**Al2O3 (R-3c): the biaxial strain in the (0001) plane that gives a wanted volume per atom**

We searched for the biaxial strain in the (0001) plane that brings the volume per atom of Al2O3 (R-3c) to 8.574 Å³ within 0.020 Å³, using AM05 in VASP. No setting other than 0, +0.8, +1.6 and +2.4 % can be run.

A first calculation at +2.4 % yields 8.883 Å³. Because stretching a crystal usually gives it more volume, a result that is too high points to +0.8 %. That run gives 8.674 Å³. A linear estimate from the last two runs puts the target at about +0.03 %, so we run the closest setting, 0 %, and get 8.570 Å³. The target, 8.574 Å³, is met within tolerance, and the search ends.